### Selecting crystals that contain oxygen by maximum zone-centre phonon frequency without LO shift

The target is a maximum zone-centre phonon frequency without LO shift of 744.0 cm⁻¹, within 20.0 cm⁻¹, among 11 crystals that contain oxygen. Each candidate is calculated in turn with HSE06, using the unnamed code. Below, the mean nearest-neighbour distance of each candidate is given as found in earlier calculations.

```
candidate,mean nearest-neighbour distance (Å)
Ba2SnO4 (I4/mmm),2.2289
YAlCO (P6_3mc),1.9955
BaSrPb2O6 (Imm2),2.2386
MgO2 (Pa-3),1.6672
CoSnO3 (R-3),2.0345
SrPb3O4 (I4mm),2.3087
Sc2TaN3O (Immm),1.9372
Zr2SiGeO8 (I-4m2),1.7557
KSrNb2O6 (P4/mmm),2.1625
CsNbO3 (P4mm),2.1086
GdGa3O6 (R3),1.9676
```

Earlier results for crystals that contain oxygen show that those with a larger mean nearest-neighbour distance mostly have a lower maximum zone-centre phonon frequency without LO shift. This guides the choice among the candidates.

Starting with BaSrPb2O6 gives 650.8 cm⁻¹. With the result too low, CsNbO3 is chosen for its smaller mean nearest-neighbour distance of 2.1086 Å. It returns 886.5 cm⁻¹. On a straight line through the previous two results, the target falls at a mean nearest-neighbour distance of about 2.1872 Å. Next is KSrNb2O6 (2.1625 Å), giving 755.2 cm⁻¹. That value meets the target of 744.0 cm⁻¹, so this crystal is the one looked for.